Among 15 crystals that contain antimony, a crystal with a Young's modulus of 37.60 GPa, to within 4.00 GPa, was sought. Candidates were calculated one after another with SevenNet-l3i5, using SevenNet.

The following table records the volume per atom of the candidates, taken from calculations made earlier.

```
candidate             volume per atom (Å³)
Al5SbAs3P (R3m)                     24.206
Al4Sb2AsP (R3m)                     26.034
Ga3In2Sb5 (R3m)                     32.662
Ti3Sn2Sb2 (C2/m)                    22.531
AlIn6Sb7 (R3)                       35.586
Ba2GaSbO6 (P4/mmm)                  13.857
AlGa2In5Sb5P3 (Pm)                  30.127
In6Sb3AsP2 (Pmm2)                   31.867
Al4SbAs3 (Amm2)                     25.472
AlGa4Sb2As3 (Cm)                    26.021
Y4NiPt3Sb4 (P-43m)                  23.573
Sr2NbSbO6 (P4/mmm)                  14.524
In2SbP (P3m1)                       31.639
YNiSb (half-Heusler)                21.449
ScAlSb2 (P4/mmm)                    25.267
```

Earlier results for crystals that contain antimony showed that those with a larger volume per atom mostly had a lower Young's modulus, and this guided the choice of candidates.

Starting with Al5SbAs3P, the calculation gave 76.86 GPa.

Being too high, the result led to the choice of In2SbP, a crystal with a larger volume per atom of 31.639 Å³, which yielded 48.65 GPa.

By a linear estimate from the two latest results, the target corresponds to a volume per atom of about 34.551 Å³. The closest remaining candidate, AlIn6Sb7 at 35.586 Å³, yielded 34.40 GPa.

This result identified the crystal that had been sought, after three runs.